### How the minimum direct gap of Li4GeCO6 (C2) depends on pressure: status of the search

I am looking for the pressure at which the minimum direct gap of Li4GeCO6 (C2) comes to 6.348 eV (within 0.030 eV), using HSE06@PBE in GPAW 26.7.0. I did not relax the structures in this step. They come from an earlier relaxation with r2SCAN. I can only run calculations at the following settings: 0, 4, 8, 12 and 16 GPa.

My first calculation was at 8 GPa. The result is 6.738 eV.

That is too high, but from one run I cannot yet say which way the setting should change. A second run at 4 GPa gives 6.607 eV.

The linear estimate from the last two runs is about -3.9 GPa. At 0 GPa, the nearest setting I can use, the result is 6.366 eV.

This result lies within the tolerance, and I ended the search at this point.